Sequential PBEsol calculations in the unnamed plane-wave code are used to identify, among 10 films that contain molybdenum, a crystal with a surface energy of 3.3 J/m² within 0.1 J/m².

From earlier calculations, the candidates have the following mean nearest-neighbour distances:

| candidate | crystal structure | film | mean nearest-neighbour distance (Å) |
|---|---|---|---|
| V6Mo(11-20) | R-3 | 5.6 Å | 2.444 |
| TiMoN(110) | I4_1md | 4.4 Å | 1.949 |
| TiMoN2(10-10) | P-3m1 | 9.8 Å | 2.073 |
| Nb2Mo3(100) | C2/m | 19.4 Å | 2.660 |
| MoSiC2(11-20) | P3m1 | 6.2 Å | 1.874 |
| ZnMoO4(110) | P2/c | 3.6 Å | 1.784 |
| TaWMoP3(11-20) | P3m1 | 6.5 Å | 2.405 |
| Al3Ru4Mo(100) | I4/mmm | 8.5 Å | 2.527 |
| TaWMo3(010) | Cm | 4.5 Å | 2.557 |
| NiMoO4(110) | Cmcm | 9.4 Å | 1.777 |

Candidates are ordered using a trend found earlier for films that contain molybdenum, in which a larger mean nearest-neighbour distance mostly goes with a higher surface energy.

Initial candidate: MoSiC2(11-20), with 2.1 J/m². The result is too low. Next is a crystal with a larger mean nearest-neighbour distance: TaWMoP3(11-20), with 2.405 Å. It gives 2.7 J/m². The value falls short of the target. Nb2Mo3(100), whose mean nearest-neighbour distance is larger at 2.660 Å, is calculated next. It gives 3.2 J/m². The crystal therefore matches the target of 3.3 J/m² within tolerance, after three runs.